Searching crystals of space group R-3c for a chosen volume per atom

Here are 17 crystals of space group R-3c. We want one whose volume per atom comes to 14.037 Å³, within 0.500 Å³. Candidates are calculated one after another with PET-OMat-S in UPET.

Before any calculation, the mean atomic mass of every candidate is at hand:

```
candidate  mean atomic mass (u)
LaAlO3                     42.8
ScBiO3                     60.4
InCl3                      55.3
FeBO3                      22.9
Co3C                       47.2
GaBO3                      25.7
ScF3                       25.5
TaHO3                      46.0
ScAlO3                     24.0
Gd2O3                      72.5
YAlO3                      32.8
LiNbO3                     29.6
SrHfO3                     62.8
Cu2Br3                     73.4
KBiO3                      59.2
NiCO3                      23.7
ScCoO3                     30.4
```

In earlier results for crystals of space group R-3c, those with a higher mean atomic mass mostly had a larger volume per atom. This rule shapes which candidate comes next.

The first candidate is GaBO3. Its volume per atom comes out at 8.931 Å³. The result is too low. The next pick is LaAlO3, with a higher mean atomic mass of 42.8 u. It returns 11.140 Å³. Following a straight line through the last two points leads to a mean atomic mass of about 65.2 u. Among the remaining crystals, SrHfO3 is closest, at 62.8 u. It yields 13.911 Å³. This crystal matches 14.037 Å³ closely enough. The search is over.